Calculations with mTASK in VASP, made one candidate at a time, are used to find which of 13 crystals of two elements reaches a minimum direct gap of 1.427 eV, within 0.200 eV. The structures used here come from an earlier relaxation with HSE06, a different method from the one used for the values. The candidates and their known values of mean atomic mass are these:

```
candidate    structure  mean atomic mass (u)
In2O3             R-3c                 55.53
YN           rock salt                 51.46
SiGe            P6_3mc                 50.36
ZnO           wurtzite                 40.69
LiO           P4_2/mnm                 11.47
GeS2             I-42d                 45.58
HfO2          P4_2/nmc                 70.16
Mg2C3             Pnnm                 16.93
GaN        zinc blende                 41.87
SiSn             P-3m1                 73.40
In2S3             R-3c                 65.16
MgF2            rutile                 20.77
PbSe         rock salt                143.09
```

Earlier results for crystals of two elements show that those with a higher mean atomic mass mostly have a smaller minimum direct gap, which helps to guide the choice. We start with Mg2C3, which gives 3.709 eV. To bring the value down, the next choice has a higher mean atomic mass: GaN, at 41.87 u, giving 2.636 eV. A straight line through the last two points suggests a mean atomic mass near 69.97 u. Of those left, HfO2 (70.16 u) comes closest, and yields 6.380 eV. The result for HfO2 moved away from the target, against the rule of thumb, so the mean atomic mass is not all that counts. The search goes on. To bring the value down, the next choice has a higher mean atomic mass: PbSe, at 143.09 u, giving 1.478 eV. With that result, the search has found its crystal, after four runs.